On the choice of strain along [1-100] under uniaxial stress that gives HfTiCN (R3m) a desired density

This section follows a search for the strain along [1-100] under uniaxial stress that gives HfTiCN (R3m) a density of 9.398 g/cm³, within 0.010 g/cm³, the density being calculated with PBE in the unnamed plane-wave code. The calculations, however, can be carried out only at the settings 0, +1.2, +2.4 and +3.6 %, and the answer must therefore be sought among these values.

The first run, at 0 %, gives 9.458 g/cm³. It is known that stretching a crystal usually lowers its density. With the current value too high, this fixes the side on which the search must continue, and the run with +1.2 % returned 9.391 g/cm³. This meets the target 9.398 g/cm³ within the tolerance, which concludes the search after two runs. Interpolating between the runs, one would reach exactly 9.398 g/cm³ at about +1.07 %.